A search among crystals of space group Cmmm for a prescribed maximum zone-centre phonon frequency without LO shift

Which of 12 crystals of space group Cmmm has a maximum zone-centre phonon frequency without LO shift of 171.8 cm⁻¹, within 30.0 cm⁻¹? The candidates are calculated one by one with PET-MAD-S 1.6 in UPET 0.3.1.

Values of the volume per atom, known from earlier calculations, are tabulated below for all candidates.

| candidate | volume per atom (Å³) |
|---|---|
| InTl2Cl3 | 28.094 |
| Nb3Cu | 16.569 |
| W4C3 | 11.117 |
| NbNF | 12.608 |
| Mo2P3F3 | 20.327 |
| AlRe2B2 | 10.507 |
| V4C3 | 9.842 |
| NbW5 | 16.274 |
| AlTl4AgH8 | 17.556 |
| Al7Ru | 14.856 |
| ThMoB4 | 11.197 |
| HfTaMo4 | 16.868 |

Among crystals of space group Cmmm, a larger volume per atom has mostly gone with a lower maximum zone-centre phonon frequency without LO shift in earlier results, and the search makes use of this.

For AlTl4AgH8, the first candidate, the calculated maximum zone-centre phonon frequency without LO shift is 1662.8 cm⁻¹.

With the value too high, InTl2Cl3 is chosen next for its larger volume per atom of 28.094 Å³. Its result is 129.0 cm⁻¹.

The result lies below the target. Moving to a smaller volume per atom, the next candidate is Mo2P3F3, at 20.327 Å³, and it gives 516.9 cm⁻¹.

The search ends here without a match. Taken together with the guiding rule, the results so far place the volume per atom of the wanted crystal between 20.327 Å³ and 28.094 Å³, yet none of the untried candidates falls in this interval. The closest result, obtained after three runs, was that of InTl2Cl3, at 129.0 cm⁻¹.